A crystal with a chosen band gap among crystals of three elements

Aim: find which of 10 crystals of three elements has a band gap of 0.6 eV, within 0.1 eV. The band gap is calculated with rSCAN in VASP, one candidate at a time. These calculations start from structures relaxed with another method, r2SCAN.

The mean atomic mass is already known for each candidate:

| candidate | mean atomic mass (u) |
|---|---|
| In2SbAs (I-42d) | 106.58 |
| Si5Sn2C (Cmm2) | 48.73 |
| SrCu2As2 (I4/mmm) | 72.91 |
| SrTiO3 (I4/mcm) | 36.70 |
| BiFeO3 (R3m) | 62.56 |
| GaAlN2 (P3m1) | 31.18 |
| SiSn2C5 (P3m1) | 40.70 |
| Ba3In2O6 (I4/mmm) | 67.06 |
| Al2PN (P-4m2) | 24.74 |
| GeSb2Se4 (I-4m2) | 90.29 |

The choice uses a trend seen before in crystals of three elements. Crystals of this kind with a higher mean atomic mass mostly have a smaller band gap. GaAlN2 is calculated first. The band gap is 3.3 eV. The result is too high. Next is a crystal with a higher mean atomic mass: GeSb2Se4, with 90.29 u. It gives 0.0 eV. A straight line through the last two results puts the target at a mean atomic mass of about 79.54 u. Of the candidates left, SrCu2As2 comes nearest with 72.91 u, and it gives 0.0 eV. The last result is too low, so the search moves to a lower mean atomic mass. BiFeO3 (62.56 u) gives 0.6 eV. This is the crystal we were looking for. No further candidate is needed.